The aim is a mean nearest-neighbour distance of 2.6779 Å (tolerance 0.0004 Å) for La2Ni3 (Cmce), to be reached by varying the strain along [001] under uniaxial stress. Calculations use MACE-MPA-0 in MACE. The accessible settings are restricted to -1, 0, +1 and +2 %.

A first calculation at -1 % returns 2.6842 Å. The first run used a setting at one end of the available range and gave a value above the target, so only settings on one side remain. The next run, at +1 %, gives 2.6779 Å. This value falls inside the tolerance, which concludes the search.